# Screening crystals of space group R3m by c-axis lattice thermal conductivity at 300 K

Which of 14 crystals of space group R3m has a c-axis lattice thermal conductivity at 300 K of 28.8 W/(m K), within 0.8 W/(m K)? The c-axis lattice thermal conductivity at 300 K is calculated with PET-MAD-S 1.6 in UPET, one candidate at a time. Earlier calculations already provide the transverse speed of sound for each candidate. These values are:

\begin{tabular}{lr}
\hline
candidate & transverse speed of sound (km/s) \\
\hline
In5Sb3P2 & 2.038 \\
Al7Sb2As4P & 3.108 \\
InAlSb2 & 2.127 \\
GaIn6P7 & 2.608 \\
AlIn4As2P3 & 2.533 \\
Ga5Sb3P2 & 2.617 \\
In5As3P2 & 2.229 \\
Al2GaIn2Sb5 & 2.153 \\
Al2GaIn2P5 & 3.225 \\
Al3GaInN5 & 4.601 \\
Al5Sb3P2 & 2.983 \\
GaIn6Sb7 & 1.969 \\
Si3Ge4Pb & 2.666 \\
Al3GaInP5 & 3.655 \\
\hline
\end{tabular}

Earlier results for crystals of space group R3m show that those with a higher transverse speed of sound mostly have a higher c-axis lattice thermal conductivity at 300 K. This guides the choice of candidates.

1. The search begins with Si3Ge4Pb, which gives 3.9 W/(m K).
2. The result falls short of the target. Moving to a higher transverse speed of sound, we take Al3GaInN5 (4.601 km/s), which gives 28.6 W/(m K).

With this result the crystal in question is found, after two runs.